Our search covers 10 point defects in crystals that contain magnesium. The target is a substitution energy of 2.677 eV with a tolerance of 0.100 eV. Each step is one calculation with r2SCAN in the unnamed plane-wave code. Before we begin, it helps to see what is known. Earlier calculations give the following changes in volume per atom for the candidates.

| candidate | crystal structure | defect | change in volume (%) |
|---|---|---|---|
| La2Mg17 | R-3m | Lu-doped, cell of 38 atoms | -1.141 |
| MgAlAu2 | P6_3/mmc | Sn-doped, cell of 32 atoms | 1.616 |
| MgZnSe2 | P3m1 | Al-doped, cell of 36 atoms | 1.070 |
| MgGaInO4 | R3m | Pb-doped, cell of 28 atoms | 2.349 |
| MgIn2S4 | spinel | Ag-doped, cell of 28 atoms | 0.173 |
| MgCr2O4 | I4_1/amd | Cl-doped, cell of 28 atoms | 4.111 |
| MgPbTeSe | R3m | Bi-doped, cell of 28 atoms | 0.099 |
| Mg4ZnHgSe2S4 | Cm | Bi-doped, cell of 24 atoms | 4.164 |
| MgTe | R3m | Se-doped, cell of 42 atoms | -1.176 |
| LiMg7 | P-6m2 | Cu-doped, +0.5% biaxial strain in the (0001) plane, cell of 24 atoms | -2.005 |

We can make use of earlier results for point defects in crystals that contain magnesium. In those, the change in volume per atom and the substitution energy mostly rise together, so a larger change in volume per atom points to a higher substitution energy.

We begin with Sn-doped MgAlAu2. Its substitution energy comes out as 1.008 eV.

The value is below the target. We therefore choose Cl-doped MgCr2O4, which has a larger change in volume per atom of 4.111 %, and obtain 4.773 eV.

A linear estimate from the last two results points to a change in volume per atom of about 2.722 %. Among the remaining crystals, Pb-doped MgGaInO4 is closest at 2.349 %, and it yields 2.740 eV.

That value is near enough to the target, and we stop here with this crystal.